The aim is to find the pressure at which ZrSiO4 (I4_1/amd) has a minimum direct gap of 5.43 eV, to within 0.01 eV. I use r2SCAN in the unnamed plane-wave code. Runs are available at -1, 0, 3, 7, 15, 50 and 100 GPa and at no other settings.

At 0 GPa, the result is 5.46 eV.
Too high so far. I probe 3 GPa to see which way the value moves, and obtain 5.56 eV.
Drawing a straight line through the last two results puts the target near -0.9 GPa. At -1 GPa, the nearest setting, I obtain 5.43 eV.
The value is close enough to 5.43 eV, so I end the search after three runs.